Screening crystals of space group P4/mmm by effective electron mass

There are 10 crystals of space group P4/mmm to choose from. We want one with an effective electron mass of 0.477 mₑ, give or take 0.010 mₑ. We calculate one candidate at a time with PBE in GPAW 26.7.0.

Below is the minimum direct gap of each candidate. These numbers are from earlier calculations.

```json
[
  {"candidate": "K2SnPbCl6", "minimum direct gap (eV)": 1.33},
  {"candidate": "Mg2HfTiO6", "minimum direct gap (eV)": 1.08},
  {"candidate": "Li6BiAs", "minimum direct gap (eV)": 0.64},
  {"candidate": "TaHO2", "minimum direct gap (eV)": 1.53},
  {"candidate": "Ba3MgP2O", "minimum direct gap (eV)": 0.65},
  {"candidate": "SrHfAl2O6", "minimum direct gap (eV)": 2.75},
  {"candidate": "Li2BrCl", "minimum direct gap (eV)": 5.48},
  {"candidate": "Na5AuSO2", "minimum direct gap (eV)": 2.21},
  {"candidate": "CsPbBr2Cl", "minimum direct gap (eV)": 1.76},
  {"candidate": "BaHfAl2O6", "minimum direct gap (eV)": 2.51}
]
```

For crystals of space group P4/mmm, earlier results show that the minimum direct gap and the effective electron mass mostly rise together. So a larger minimum direct gap points to a larger effective electron mass. I chose candidates with this in mind. First we calculate Mg2HfTiO6. It gives 0.272 mₑ. The value is too low, so the next crystal needs a larger minimum direct gap. We try BaHfAl2O6 (2.51 eV) and get 0.555 mₑ. The last two results give a linear estimate of about 2.12 eV for the minimum direct gap. Among those left, Na5AuSO2 is nearest, at 2.21 eV. It gives 0.470 mₑ. This is within the tolerance of the target. So this is the crystal we were looking for.